Target: a minimum direct gap of 0.959 eV, within 0.100 eV, among 11 crystals of space group C2/c that contain oxygen. Each candidate is calculated in turn with PBEsol in the unnamed code.

From earlier calculations, the candidates have the following volumes per atom.

```json
[
  {"candidate": "VAg3O4", "volume per atom (Å³)": 14.01},
  {"candidate": "AsO2", "volume per atom (Å³)": 10.46},
  {"candidate": "SbO2", "volume per atom (Å³)": 12.80},
  {"candidate": "BiO2", "volume per atom (Å³)": 14.13},
  {"candidate": "LuTaO4", "volume per atom (Å³)": 11.70},
  {"candidate": "Ca2In2O5", "volume per atom (Å³)": 13.56},
  {"candidate": "Na2TiO3", "volume per atom (Å³)": 10.90},
  {"candidate": "Sr2ScNbO6", "volume per atom (Å³)": 12.90},
  {"candidate": "KAgSiO3", "volume per atom (Å³)": 14.07},
  {"candidate": "LaBiO4", "volume per atom (Å³)": 14.65},
  {"candidate": "MgH2SO5", "volume per atom (Å³)": 9.93}
]
```

In crystals of space group C2/c that contain oxygen, earlier results link a larger volume per atom mostly to a smaller minimum direct gap. This trend guides which candidate comes next.

The minimum direct gap of BiO2, the first candidate, comes out as 1.315 eV.

Since the value exceeds the target, LaBiO4 follows, with a larger volume per atom (14.65 Å³) and a result of 1.012 eV.

This crystal satisfies the target within tolerance and is the one sought.